This entry follows a search among 12 crystals that contain oxygen for a bulk modulus of 77.8 GPa, to within 6.0 GPa. Each candidate was calculated in turn with MACE-MPA-0+D3(BJ) in MACE.

Earlier calculations give the following values of formation energy for the candidates.

```
candidate           formation energy (eV/atom)
Sn4S7O (P1)                            −0.5137
Ba3Zr2TiO9 (P-3m1)                     −3.4141
Sr6GeSnO2 (Pmma)                       −1.6108
LiAuO (I4/mmm)                         −1.0795
Mg4ZrGeO8 (I-4)                        −2.7451
ZnO (wurtzite)                         −1.5748
CsRbAs2O4 (Pmc2_1)                     −1.6846
Lu2GaBiO6 (P-6m2)                      −2.7046
MgZnCd2O4 (P3m1)                       −1.6331
TeSeO6 (P2_1/c)                        −0.6906
ScGa3O6 (R32)                          −2.4748
LuNbSi2O8 (I-4m2)                      −3.1195
```

Earlier data on crystals that contain oxygen point the way here. Those with a higher formation energy mostly show a lower bulk modulus.

The search begins with Ba3Zr2TiO9, which gives 157.6 GPa.

Too high, so we looked for a higher formation energy. The choice is ScGa3O6, whose formation energy is −2.4748 eV/atom, and the result is 193.1 GPa.

With ScGa3O6 the value went the wrong way, contrary to the rule of thumb. Clearly the formation energy does not decide everything, and the search goes on. Since the value is too high, the next candidate should have a higher formation energy. That is Sn4S7O, at −0.5137 eV/atom, and it yields 72.3 GPa.

That settles it. This crystal is the one looked for, after three runs in total.